Determination of the pressure that sets the volume per atom of TiH2 (fluorite)

This search looks for the pressure that gives TiH2 (fluorite) a volume per atom of 7.034 Å³, allowing 0.020 Å³. All runs are done in UPET with PET-OMat-S. Only the settings 0, 3, 6 and 9 GPa are accessible to the calculations.

Starting point: 0 GPa, with a result of 7.236 Å³. The current value is too high. Since pressure lowers the volume per atom, the next run moves to 6 GPa, which gives 6.907 Å³.

Fitting a straight line to the last two results puts the target near 3.7 GPa. The run is made at 3 GPa, the nearest available setting, and gives 7.047 Å³. This is within the tolerance of the target, and the search stops after three runs.